### Target minimum direct gap in crystals of space group I-4m2: candidate search

Among 12 crystals of space group I-4m2, one with a minimum direct gap of 0.89 eV ± 0.10 eV is sought. Each candidate is calculated in turn, using PBEsol in VASP.

Candidates, with mean atomic mass as already known:

```
candidate    mean atomic mass (u)
Zn2PbSeS2                    80.2
Mg2Zn2HgSe5                  77.5
MgCd4S5                      63.4
Sc3Ge2N3O4                   32.2
Mg2ZnTe3                     82.8
Zn3Te2S                      80.6
Al5As4P                      46.6
Zn5TeSe2S2                   67.7
Mg5SeS4                      32.9
ScSnSe2I                     89.7
Al2GaN3                      27.6
Si9Sn                        37.1
```

For crystals of space group I-4m2, earlier results indicate that minimum direct gaps mostly fall as mean atomic masses rise. Candidates are chosen accordingly.

Zn5TeSe2S2 is calculated first: 1.09 eV. Too high. Next is Mg2Zn2HgSe5, with the higher mean atomic mass of 77.5 u, giving 0.89 eV. This crystal satisfies the search for 0.89 eV. Total: two runs.